The question for GaIn2As2P (Immm) is at which pressure its lattice parameter b reaches 5.475 Å, within 0.004 Å. I am answering it with PBEsol calculations in VASP. For this question I am limited to the settings 0, 1, 2 and 4 GPa, and I cannot place runs between them.

My first calculation was at 0 GPa. The result is 5.525 Å. The value so far was too high. Since pressure usually shortens the lattice parameters, I moved to 1 GPa, on the side this points to, and obtained 5.501 Å.

On a linear estimate through the last two runs, the target lies at about 2.1 GPa. I used 2 GPa, the nearest available, and obtained 5.476 Å. This meets the target within the tolerance, so I concluded the search after three runs.